Which of 12 crystals that contain arsenic has a band gap of 1.179 eV, within 0.060 eV? The band gap is calculated for one candidate at a time with r2SCAN0 in VASP 6.6.1. The structures used here come from an earlier relaxation with PBEsol. The following table gives the known mean atomic mass of every candidate.

<table>
<tr><th>candidate</th><th>mean atomic mass (u)</th></tr>
<tr><td>Al3As2P (Imm2)</td><td>43.63</td></tr>
<tr><td>Al3SbAsP (P3m1)</td><td>51.43</td></tr>
<tr><td>AlInAs2 (P-4m2)</td><td>72.91</td></tr>
<tr><td>GaIn2As3 (P3m1)</td><td>87.35</td></tr>
<tr><td>GaAlAs2 (P3m1)</td><td>61.64</td></tr>
<tr><td>In3SbAsP (P3m1)</td><td>95.35</td></tr>
<tr><td>GaInAs2 (P-4m2)</td><td>83.60</td></tr>
<tr><td>Al4InSb2As3 (Cm)</td><td>69.10</td></tr>
<tr><td>Ga3SbAsP (P3m1)</td><td>72.80</td></tr>
<tr><td>RbMg4ScAs4 (P2/m)</td><td>52.73</td></tr>
<tr><td>In2AsP (Pm)</td><td>83.88</td></tr>
<tr><td>B3SbAsP (P3m1)</td><td>43.35</td></tr>
</table>

In earlier results for crystals that contain arsenic, the band gap is mostly smaller when the mean atomic mass is higher. This is used to choose the next candidate. Run 1 is Al3As2P. Its band gap is 2.985 eV. Too high. The next choice is In3SbAsP, whose mean atomic mass is higher at 95.35 u. It yields 0.820 eV. Joining the last two results by a straight line, the target corresponds to a mean atomic mass near 86.77 u. Next is GaIn2As3, at 87.35 u, giving 1.167 eV. The target value 1.179 eV is met by this crystal, and the search stops.